The pressure at which ScInO3 (P6_3/mmc) reaches a target lattice parameter a

For ScInO3 (P6_3/mmc), we search for the pressure that gives a lattice parameter a of 3.4831 Å within 0.0020 Å. The calculations use PET-OMat-S in UPET. The available settings are 0, 1.5, 3, 4.5 and 6 GPa, and no others.

At 3 GPa, the first run yields 3.4990 Å.

So far the result is too high, and pressure usually shortens the lattice parameters. The search therefore continues with 6 GPa and obtains 3.4832 Å. This lies within the tolerance of the target, so the search ends.